# Adjusting biaxial strain in the (001) plane to reach a target density for AlNi (CsCl type)

At which biaxial strain in the (001) plane does the density of AlNi (CsCl type) reach 5.982 g/cm³, within 0.005 g/cm³? I answer this with PBEsol calculations in GPAW 26.7.0. In this workflow I am limited to the settings 0, +0.75, +1.5 and +2.25 %.

The run at 0 % comes first and gives 6.040 g/cm³. The value so far is too high. Since stretching a crystal usually lowers its density, I moved to +1.5 %, which gave 5.981 g/cm³. With that, the target is met and no further runs are needed. If I interpolate between the runs, exactly 5.982 g/cm³ corresponds to roughly +1.475 %.